The question is at which pressure the lattice parameter a of InCuI4 (C2/m) reaches 13.31 Å, within 0.06 Å. Calculations with r2SCAN+D3(BJ) in VASP answer it. Calculations are available only at 0, 2, 4 and 8 GPa.

The initial run at 0 GPa yields 13.87 Å. The value so far is too high. Since pressure usually shortens the lattice parameters, the next setting is 4 GPa, which gives 12.97 Å.

By a linear estimate from the last two runs, the target lies at about 2.5 GPa. The nearest setting, 2 GPa, yields 13.27 Å. At 2 GPa, the result of 13.27 Å lies within the tolerance, and the search ends after three runs.

The table below summarizes every run, arranged in the sequence in which it was performed.

```
pressure (GPa)  a (Å)
0               13.87
4               12.97
2               13.27
```